At which biaxial strain in the (0001) plane does the in-plane stress of AlAs (wurtzite) reach 2.73 GPa, within 0.50 GPa? You answer this with MACE-MPA-0+D3(BJ) calculations in MACE 0.3.16. You can run the calculation only at -3, -1.5, +1.5 and +3 %.

You start at −1.5 % and obtain −2.54 GPa. So far the result is too low. We know that more stretching needs more tensile stress. This tells us which side to search, and the next run uses +1.5 %, which gives 2.45 GPa. With this result the search is complete.